Adjusting biaxial strain in the (110) plane to obtain a given density for BaTiO3 (cubic perovskite)

At which biaxial strain in the (110) plane does the density of BaTiO3 (cubic perovskite) come to 5.78 g/cm³, within 0.01 g/cm³? I settle this with PBE calculations in Quantum ESPRESSO. The protocol allows runs at 0, +0.8, +1.6 and +2.4 % and at no other settings.

I begin with a run at 0 % and obtain 5.98 g/cm³. The result so far is too high. Since stretching a crystal usually lowers its density, I move to +0.8 %, which gives 5.91 g/cm³. The linear estimate from the last two runs is about +2.29 %. The closest setting is +2.4 %. It gives 5.78 g/cm³. This is close enough to 5.78 g/cm³, so no further run is needed.